At what strain along [0001] under uniaxial stress is the volume per atom of Ni2Cu4Pt (R3m) equal to 12.37 Å³, within 0.01 Å³? PBE calculations in VASP give the answer. Calculations can be done at -1, 0, +1 and +2 % and at no other setting.

The search starts at +1 %, with a result of 12.43 Å³. The current value is too high. It is known that stretching a crystal usually gives it more volume. This points to -1 %, and the run there gives 12.30 Å³.

A straight line through the two latest runs points to about +0.1 %. The run at 0 %, closest to it, gives 12.37 Å³. Close enough to the target. Search finished after three runs.

Below are the runs in sequence, as described above.

| strain (%) | volume per atom (Å³) |
|---|---|
| 1 | 12.43 |
| -1 | 12.30 |
| 0 | 12.37 |